At what biaxial strain in the (0001) plane does the band gap of BN (P6_3/mmc) come to 3.591 eV, within 0.020 eV? To find out, calculations were run with GFN1-xTB in tblite. Calculations are available only at the settings -3, -2, -1 and 0 %.

A first calculation at -1 % gives a value of 3.439 eV. This is too low. A single run does not show which way the setting should move, so a second run is made at -3 %. It gives 3.623 eV. The target lies between the results at -3 % and -1 %, so the next run is made at -2 %, between the two. It gives 3.532 eV. No available setting meets the tolerance. The settings -3 % and -2 % are neighbours, and the target of 3.591 eV lies between their results, but neither result is close enough. The closer of the two is -3 %, with 3.623 eV. A straight line between the two results reaches the target at about -2.6 %.

For reference, the runs described above are given below in the order in which they were made.

```
strain (%)	band gap (eV)
-1	3.439
-3	3.623
-2	3.532
```